### Search for a target minimum optical phonon frequency among crystals of the NiAs type

This search aims to identify, among 12 crystals of the NiAs type, one whose minimum optical phonon frequency equals 45.7 cm⁻¹ within 3.0 cm⁻¹. The minimum optical phonon frequency of each candidate is computed individually with PBE in VASP 6.6.1.

Earlier calculations provide the volume per atom for every candidate. These values are given in the following table.

```
candidate  volume per atom (Å³)
MnSe                     19.173
WC                       10.628
NiBi                     19.889
PdBi                     23.260
TiCu                     16.459
RhBi                     21.616
CuSn                     19.375
FePd                     13.918
KI                       46.523
CuBi                     21.969
PtBi                     23.662
RhSn                     19.563
```

For crystals of the NiAs type, the minimum optical phonon frequency is mostly lower where the volume per atom is larger, according to earlier results. This relation informs the selection. For RhBi, the first candidate, the result is 95.7 cm⁻¹. Because the result lies above the target, the choice falls on a crystal with a larger volume per atom, namely PtBi (23.662 Å³). The calculated value is 66.8 cm⁻¹. Since the value exceeds the target, the next candidate should have a larger volume per atom. The calculation for KI, whose volume per atom is 46.523 Å³, gives 44.4 cm⁻¹. This satisfies the tolerance, so the crystal is the one sought. The search required three runs in total.